The exercise asked at which share of Ga replaced by Al the lattice parameter c of Ga2InN3 (Cm) reached 7.802 Å, within 0.007 Å. Calculations with SCAN in VASP were used to answer it. Only 0, 25, 50, 75 and 100 % were open to calculation, so the answer had to be chosen from among these values.

The search started with a run at 50 %, which gave 7.831 Å. As the first value was too high and its trend unknown, a second run was made at 75 %, which gave 7.799 Å. This met the target: at 75 % the result was 7.799 Å. By interpolation, the setting for exactly 7.802 Å was about 72.7 %.